This search covers 12 crystals that contain yttrium. The target is a formation energy of −3.2021 eV/atom, within 0.1000 eV/atom. HSE06 calculations in the unnamed code are run for one candidate at a time.

For each candidate, the volume per atom is already available from earlier calculations. These values are collected in the following table.

| candidate | structure | volume per atom (Å³) |
|---|---|---|
| Y3InO6 | R3 | 14.027 |
| Y2TaP3O | Immm | 19.676 |
| Y3CdN | Pm-3m | 22.458 |
| Y2ScCu3O6 | C2/m | 14.442 |
| Y3Mg2Sn | P-3m1 | 26.575 |
| Y4Cu4SeS3O4 | I4mm | 15.570 |
| YCuO2 | R-3m | 15.329 |
| Y3ScO | Pm-3m | 23.299 |
| Y3Sc2InN6 | C2/m | 13.180 |
| Y3Mg2Zn | P-3m1 | 26.115 |
| Y3Si5N9O | Pbcm | 11.843 |
| YNbO4 | I4_1/a | 12.312 |

Within crystals that contain yttrium, the volumes per atom and formation energies from earlier results mostly rise together. A larger volume per atom thus points to a higher formation energy. This guides which candidate is tried next. The search begins with YNbO4, which gives a formation energy of −3.3051 eV/atom. The result falls short of the target. So we choose Y3InO6, whose volume per atom is larger at 14.027 Å³. Its result is −3.1544 eV/atom. This crystal fulfils the target of −3.2021 eV/atom. The search is complete.